### The biaxial strain in the (001) plane at which Ta2Nb2Si3Ge (Pm) reaches a chosen density of states near the Fermi level

Using PBEsol+SOC in GPAW 26.7.0, I searched for the biaxial strain in the (001) plane at which the density of states near the Fermi level of Ta2Nb2Si3Ge (Pm) equals 0.448 states/eV per atom, within a tolerance of 0.004 states/eV per atom. The structures were not relaxed in these calculations but had been relaxed with PBEsol before. Runs are possible only at the following settings: -1.5, -0.75, 0, +0.75 and +1.5 %.

At -0.75 %, the first calculation gave 0.383 states/eV per atom. The result is too low, but a single run cannot indicate the direction. A second run at +0.75 % gave 0.419 states/eV per atom.

On a straight line through the two latest runs, the target falls at about +1.96 %. The run at +1.5 %, the closest available, gave 0.449 states/eV per atom. With this result the target is met within the tolerance, after three runs.